Goal: among 10 crystals that contain tantalum, a crystal with a mean nearest-neighbour distance of 2.70 Å (within 0.03 Å). Each candidate was run singly with PBEsol in VASP 6.6.1.

Before the runs, the mean atomic mass of all candidates was available, as follows.

\begin{tabular}{lrr}
\hline
candidate & structure & mean atomic mass (u) \\
\hline
TaNbSe5 & Cm & 95.5 \\
ScTaFe2 & Heusler & 84.4 \\
TaNbV2C4 & C2/m & 53.0 \\
TiTaC & P-3m1 & 80.3 \\
MgTaN2 & P4/mmm & 58.3 \\
Ba3Ta2SnO9 & P6\_3/mmc & 69.1 \\
Ta2CN & P-3m1 & 97.0 \\
ScTaV2Re2 & Imm2 & 116.7 \\
TaAl2SbO8 & P2 & 40.4 \\
Ti2TaIrO8 & Pmmm & 49.7 \\
\hline
\end{tabular}

Guide for the choice: in earlier results for crystals that contain tantalum, those with a higher mean atomic mass mostly also had a larger mean nearest-neighbour distance. First candidate: TaAl2SbO8. Its mean nearest-neighbour distance came out as 1.90 Å. Too low, so a crystal with a higher mean atomic mass was taken next: ScTaV2Re2 (mean atomic mass 116.7 u). It gave 2.69 Å. The value fell within the tolerance, so the search ended with this crystal.